### Share of S replaced by As at which KCrP2S7 (C2) attains the wanted maximum gap near the Fermi level

Sought is the share of S replaced by As at which KCrP2S7 (C2) has a maximum gap near the Fermi level of 0.757 eV, within 0.020 eV. Calculations with PBE in the unnamed plane-wave code are used. Calculations can be carried out only at 0, 4.76, 7.14 and 14.29 %.

Starting at 0 %, the result is 1.194 eV. With the end of the range already tried and found too high, the remaining settings all lay on one side. Of these, 7.14 % was chosen next. It gave 0.793 eV.

The direction was right, but the change was too small. At 14.29 %, further on, 0.743 eV is obtained. The target of 0.757 eV is thus met within the tolerance, and the search is concluded after three runs.

The table below gives every run described above, in the sequence in which the runs were carried out.

| share replaced (%) | max. gap near the Fermi level (eV) |
|---|---|
| 0 | 1.194 |
| 7.14 | 0.793 |
| 14.29 | 0.743 |